The question here is at which pressure the Poisson's ratio of BaClF (P4/nmm) reaches 0.3279, within 0.0020. We answer it with PET-OMAD-S calculations in UPET. Runs can only be done at the following settings: 0, 1.5, 3 and 6 GPa.

The first run, at 0 GPa, gives 0.3136. The first run already used the setting at one end of the range, and the result came out too low. That leaves only the settings on one side, so the next run uses 3 GPa, which gives 0.3367. A linear estimate based on the last two runs lands at about 1.9 GPa. The run at the nearest setting, 1.5 GPa, gives 0.3284. The target of 0.3279 is met within the tolerance, and the search ends here.